## Matching a desired band gap within crystals of three elements

From a pool of 11 crystals of three elements, one candidate at a time is calculated with G0W0@HSE06 in VASP 6.6.1, with the goal of finding a band gap of 1.78 eV to within 0.20 eV. The crystal structures had previously been relaxed with PBEsol.

For each candidate, the mean atomic mass is available in advance and is shown below.

```
candidate	structure	mean atomic mass (u)
InAgO2	R-3m	63.67
VCu3S4	P-43m	46.23
KMnSb	P4/nmm	71.93
NbAlF8	Amm2	27.19
CsNa2Sb	Heusler	75.16
Mg2GeO4	spinel	26.46
ZnCd3Te4	Cm	114.13
B4AsP3	I-42m	26.39
CsMnSb	P4/nmm	103.20
Zn2GeO4	spinel	38.20
InBN2	P3m1	38.41
```

Earlier results for crystals of three elements indicate that those with a higher mean atomic mass mostly have a smaller band gap, and this trend guides the choice of candidates.

The search starts with Mg2GeO4, yielding 6.49 eV.

With the value too high, a higher mean atomic mass is sought, and CsNa2Sb (75.16 u) is selected. It returns 1.76 eV.

Agreement with 1.78 eV is achieved within the tolerance, identifying this crystal as the one sought.